We're looking among 13 crystals that contain ruthenium for one with a mean nearest-neighbour distance of 2.690 Å, give or take 0.020 Å. Each candidate is calculated with rSCAN in VASP, one after the other.

For each candidate the mean atomic mass is already available, as listed below.

| candidate | mean atomic mass (u) |
|---|---|
| Al4CoAgRu2 (R-3m) | 59.61 |
| CuPtIrRu (P4mm) | 137.98 |
| TaNbRu2 (P4/mmm) | 119.00 |
| Al2Ru (antifluorite) | 51.68 |
| HfRuN2 (P-6m2) | 76.89 |
| RuSi2 (fluorite) | 52.41 |
| TiRuSb (half-Heusler) | 90.23 |
| RuSbO3 (P4mm) | 54.17 |
| Ru4Si3Sn (R3) | 75.91 |
| NiRuGe2 (P2_1/m) | 76.26 |
| BaSrRu2O6 (Imm2) | 52.31 |
| PtRu3 (Cu3Au type) | 124.57 |
| RuAs2 (Pnnm) | 83.64 |

Earlier results for crystals that contain ruthenium show that those with a higher mean atomic mass mostly have a larger mean nearest-neighbour distance. That gives us a way to choose the next candidate.

1. The first candidate is RuSi2, which gives 2.441 Å.
2. The value is below the target, so we move to RuAs2, with its higher mean atomic mass of 83.64 u. It gives 2.456 Å.
3. We're under the target, so the next candidate should have a higher mean atomic mass. TaNbRu2 has 119.00 u, and it comes out at 2.709 Å.

With 2.709 Å, TaNbRu2 is within the tolerance, and we can stop after three runs.